A scan over the pressure to reach a wanted density for Pd (fcc)

We want to find the pressure that brings the density of Pd (fcc) to 11.68 g/cm³, give or take 0.06 g/cm³, using PBE in Quantum ESPRESSO. Runs can be done at 0, 5, 10, 15 and 20 GPa, but not at any setting in between or beyond.

We start at 0 GPa and get 11.48 g/cm³. Physics helps here: pressure raises the density. As the current value is too low, we move to 10 GPa. The result is 12.09 g/cm³.

From a straight line through the two latest results, the target should be reached at about 3.3 GPa. Running at 5 GPa, the nearest option, gives 11.80 g/cm³. Between 0 GPa and 5 GPa, two neighbouring settings, the result crosses the target of 11.68 g/cm³, yet neither result is close enough to count. The best we can offer is 5 GPa, which gives 11.80 g/cm³. Linear interpolation places the target near 3.1 GPa.